Finding the biaxial strain in its plane that gives MoO3 (single layer) a target film height

This search asks at which biaxial strain in its plane the film height of MoO3 (single layer) reaches 6.186 Å, within 0.010 Å. PET-OMAD-S calculations in UPET 0.3.1 answer it. Runs exist only at the following settings: -1.5, -0.75, 0, +0.75 and +1.5 %.

We start at 0 % and obtain 6.291 Å.
Since the value is too high and one run gives no direction, the next run goes to +0.75 %. It returns 6.237 Å.
From a linear estimate through the last two points, the target lies near +1.46 %. We take +1.5 %, the nearest setting, and get 6.186 Å.
This lies within the tolerance, so the search stops.

Here, in chronological order, are all the runs covered above.

<table>
<tr><th>strain (%)</th><th>height (Å)</th></tr>
<tr><td>0</td><td>6.291</td></tr>
<tr><td>0.75</td><td>6.237</td></tr>
<tr><td>1.5</td><td>6.186</td></tr>
</table>